We sought the pressure at which PdTe2 (CdI2 type) had a longitudinal speed of sound of 3.895 km/s, within 0.010 km/s, and answered the question with PBEsol in VASP 6.6.1. No settings other than 0, 0.5, 1 and 2 GPa could be used for the runs.

At 0 GPa, the first calculation yielded 3.634 km/s.

The opening run sat at the limit of the available settings and fell short of the target. With every remaining setting lying on one side, 1 GPa followed and gave 3.764 km/s.

By a linear estimate through the last two points, the target lay at about 2.01 GPa. At 2 GPa, the nearest setting that could be used, the result was 3.896 km/s.

The result was therefore close enough to the target of 3.895 km/s, and no further runs were made.